Calculations with PBE in VASP 6.6.1 were made one candidate at a time to find which of 10 crystals that contain indium had a mean nearest-neighbour distance of 2.55 Å, with a tolerance of 0.05 Å. The mean atomic mass of each candidate was already known and is listed in the following table.

| candidate | structure | mean atomic mass (u) |
|---|---|---|
| Sc6GaInN8 | Fmm2 | 35 |
| AlGaIn2P4 | Pmm2 | 56 |
| Sr2LuIn | Heusler | 116 |
| Al2Ga3InP3N3 | P31m | 43 |
| In5Sb2As3 | R3m | 104 |
| AlInAsN | P3m1 | 58 |
| ScAl2InN4 | P1 | 34 |
| In2SiO5 | Pnma | 42 |
| LuInSn | Imma | 136 |
| AlInNiCu | I4/mmm | 66 |

Previous results had indicated that, among crystals that contain indium, a higher mean atomic mass usually meant a larger mean nearest-neighbour distance, and candidates were chosen with this in view.

The first crystal calculated was Sc6GaInN8. Its mean nearest-neighbour distance came out at 2.10 Å.

The result fell short of the target, and a candidate with a higher mean atomic mass was chosen, AlInNiCu at 66 u. This gave 2.65 Å.

A linear estimate from the last two results placed the target near a mean atomic mass of 60 u. The closest remaining candidate was AlInAsN, with 58 u, which gave 2.12 Å.

At this stage the search was ended, having found no crystal that met the requirement. The guiding rule, applied to the results so far, called for a mean atomic mass between 58 u and 66 u. The untried candidates were examined and none lay within those bounds. AlInNiCu had given the nearest result, with 2.65 Å.